Biaxial strain in the (0001) plane required for a target minimum direct gap in WMoTe4 (P-6m2)

WMoTe4 (P-6m2): the biaxial strain in the (0001) plane is sought at which the minimum direct gap equals 1.349 eV within 0.009 eV. Runs use GLLB-SC in GPAW. Structures: relaxed with rev-vdW-DF2 prior to these calculations. The available settings are limited to -2.25, -1.5, -0.75 and 0 %.

The search begins at 0 %, with a result of 1.227 eV.

The first run used the setting at one end of the range, and its value came out too low. That leaves only the settings on one side, so -0.75 % is tried next. It gives 1.284 eV.

A straight line through the last two runs reaches the target at about -1.61 %. The nearest available setting, -1.5 %, gives 1.346 eV.

The target is 1.349 eV, and this result is within tolerance. The search ends after three runs.